Calculations with PBEsol in Quantum ESPRESSO 7.5 are used to find, among 13 crystals of space group C2, a crystal whose band gap equals 0.962 eV to within 0.100 eV. Only one candidate is calculated at a time. Earlier calculations provide the formation energy of every candidate, as summarised in the table below.

\begin{tabular}{lr}
\hline
candidate & formation energy (eV/atom) \\
\hline
SiSnSe4 & -0.2453 \\
ZrNbSi2Ge2 & -0.5766 \\
ScInSi2O7 & -2.8037 \\
MgCu2GeSe2S2 & -0.5477 \\
Ti2WMoSi4Ge4 & -0.4052 \\
Cs3RbO4 & -1.0839 \\
Al2GaIn2Sb5 & -0.1019 \\
AlAgAs2P2 & -0.0790 \\
Al2In5N7 & -0.4201 \\
SiGe5Sn2Pb2 & 0.1466 \\
La4SeSO12 & -2.6373 \\
Ti4Si7Ge & -0.6445 \\
Al3AsP2O12 & -2.4515 \\
\hline
\end{tabular}

For crystals of space group C2, a higher formation energy has been found in earlier results to go mostly with a smaller band gap, and the selection was guided accordingly. The calculation for Al3AsP2O12, chosen as the first candidate, gives 4.499 eV. Since the value is too high, the search moves to a higher formation energy. For SiSnSe4, with -0.2453 eV/atom, 0.950 eV is obtained. This is within the tolerance of the target, 0.962 eV, and this crystal is therefore identified as the one sought. The search ended after two runs.